## Pressure as a means of adjusting the minimum direct gap of AlB3N4 (P-6m2)

The aim was to find the pressure that brings the minimum direct gap of AlB3N4 (P-6m2) to 3.595 eV, within 0.003 eV. The calculations used rVV10 in Quantum ESPRESSO 7.5. Before these calculations, the structures were relaxed with PBE+D3(BJ), which is a different method. Only the settings 0, 2, 4, 6 and 8 GPa can be computed.

At 2 GPa, the first calculation gave 3.534 eV. The result fell short of the target. A second run at 0 GPa was needed to see which way to move, and it gave 3.514 eV. The last two runs define a straight line that meets the target at roughly 8.1 GPa. The nearest setting we could use was 8 GPa, and it gave 3.601 eV. Since the results at 2 GPa and 8 GPa bracket the target, we next ran at 6 GPa, which lies between them, and obtained 3.585 eV. No available setting meets the tolerance. The results for 6 GPa and 8 GPa, two adjacent settings, lie on either side of 3.595 eV. The better of these is 8 GPa, giving 3.601 eV. Interpolating linearly between them, the target would be reached at about 7.3 GPa.